**Searching for a wanted bulk modulus across crystals of two elements**

We have 10 crystals of two elements, and we want to find one with a bulk modulus of 22 GPa, within 5 GPa. The bulk modulus is calculated with LDA in the unnamed plane-wave code, one candidate at a time. Before we begin, it helps to look at the volume per atom of each candidate. The values come from earlier calculations and are shown below.

```
candidate     structure  volume per atom (Å³)
K2S        antifluorite                 30.98
SiO2              I-42d                 14.73
SiSe2              Ibam                 25.92
CoSn2            I4/mcm                 17.29
Al2Cu            I4/mcm                 14.03
TiH2             I4/mmm                  6.80
Zr2Ir            I4/mcm                 19.19
YSe           rock salt                 22.46
ZrSi2              Cmcm                 16.02
RuB2               Pmmn                  8.68
```

Let us use what is already known about crystals of two elements. For these crystals, earlier results show that a larger volume per atom mostly comes with a lower bulk modulus, and this helps us decide which candidate to try.

We begin the search with Zr2Ir. The result is 148 GPa. To bring the value down, a crystal with a larger volume per atom is needed. K2S, with a volume per atom of 30.98 Å³, gives 24 GPa. This lies close enough to 22 GPa, so the search ends with this crystal after two runs.